The aim was a band gap of 2.951 eV for GeAsSe (single layer), within 0.005 eV, by adjusting the strain along the line at right angles to a shortest lattice vector under uniaxial stress. All runs were GLLB-SC calculations in GPAW. Bear in mind that the structures were relaxed with a different method, PBE, before these runs. We can run at -1, 0, +1 and +2 %, but not at anything in between or beyond those.

I started at 0 %, which gave 3.022 eV. Since the result is above the target and one run says nothing about the direction, I ran a second calculation at +1 %, which came to 2.987 eV. Drawing a straight line through the last two results gives about +2.0 % for the target. The closest setting I could use was +2 %, and there the result was 2.952 eV. That falls within the tolerance, so no further runs were needed.